### Setting the lattice parameter a of Al3GaB2N6 (P3m1) through the pressure

For Al3GaB2N6 (P3m1), the aim is to find the pressure at which the lattice parameter a becomes 2.923 Å, within 0.003 Å. This was done with PET-MAD-S 1.6, using UPET 0.3.1. Keep in mind that we can run it at 0, 4, 8 and 12 GPa, and at no other setting.

I started at 0 GPa, which gave 2.957 Å. The value so far is too high. Since pressure usually shortens the lattice parameters, the next setting belongs on the side that corrects this, so I tried 8 GPa, which gives 2.922 Å. That meets the target within the tolerance, so there was no need to go further. In all, the search used two runs.